Among 12 crystals of space group I-4m2, we look for one whose bulk modulus comes to 80 GPa, allowing 4 GPa either way. We calculate the bulk modulus with PBEsol in Quantum ESPRESSO, one crystal at a time.

Earlier calculations give us the formation energy of every candidate. These values are collected in the following table.

```
candidate   formation energy (eV/atom)
MgZn2O3                          −1.86
Al3PN2                           −0.95
Si5Sn                             0.09
Zn3Hg2Te5                        −0.27
GaIn2Sb3                         −0.08
Al3As2P                          −0.48
Ga2InSb3                         −0.09
YSc2InN4                         −1.42
MgZn2SeS2                        −0.96
Ga2InSbAs2                       −0.19
Zn5TeSe2S2                       −0.64
LaYV2O8                          −3.10
```

Let us use what is already known about crystals of space group I-4m2. For these crystals, earlier results show that a higher formation energy mostly comes with a lower bulk modulus, and this helps us decide which candidate to try.

We begin the search with YSc2InN4. The result is 188 GPa.

Since the value exceeds the target, the next candidate should have a higher formation energy. The calculation for Si5Sn, whose formation energy is 0.09 eV/atom, gives 82 GPa.

That is within the tolerance, which means we have found the crystal we wanted.